### Control of lattice parameter b in Ti3TaSi4 (Pmmm) by share of Si replaced by As

Using UPET 0.3.1 at the PET-OMat-S level, we search for the share of Si replaced by As at which Ti3TaSi4 (Pmmm) attains a lattice parameter b of 4.4334 Å, to within 0.0100 Å. The search is restricted to the discrete settings 0, 6.25, 12.5 and 25 %.

A first run is performed at 6.25 % and gives 4.5061 Å. This exceeds the target, and a single run does not indicate the direction of change, so a second run is performed at 12.5 %, giving 4.5536 Å. Since the last step led away from the target, the search moves to the other side, at 0 %, where the value is 4.4367 Å. As this matches 4.4334 Å within the tolerance, the procedure is complete after three runs.